Share of Si replaced by Ge required for a given lattice parameter a of Si (diamond)

At which share of Si replaced by Ge does Si (diamond) attain a lattice parameter a of 5.588 Å, within 0.010 Å? The question was addressed by a series of SevenNet-l3i5 calculations in SevenNet 0.13.0. No settings other than 0, 25, 50, 75 and 100 % are accessible in the calculations.

An initial calculation at 0 % resulted in 5.467 Å.

The first run was made at the extreme end of the available settings, and its result was too low. Only settings on one side therefore remain, and 25 % was taken next. It gave 5.534 Å.

Joining the last two results by a straight line puts the target at roughly 45 %. At 50 %, the nearest available setting, the result was 5.593 Å.

This is within the tolerance of the target, and the search was ended after three runs.